The question is which biaxial strain in the (100) plane brings the volume per atom of Sc2Ge2O7 (C2/m) to 12.74 Å³, within 0.02 Å³. Calculations with MACE-MPA-0+D3(BJ) in MACE answer it. The set of possible settings is limited to -1.5, -0.75, 0, +0.75 and +1.5 %.

The search starts at 0 %. The result is 12.64 Å³. So far the result is too low. Since stretching a crystal usually gives it more volume, the next setting is +1.5 %. It gave 12.83 Å³. A straight line through the last two runs reaches the target near +0.79 %. The nearest available setting is +0.75 %. It gives 12.73 Å³. This matches the target within the tolerance. The search ends here.

The table lists every run described above, in the order made.

| strain (%) | volume per atom (Å³) |
|---|---|
| 0 | 12.64 |
| 1.5 | 12.83 |
| 0.75 | 12.73 |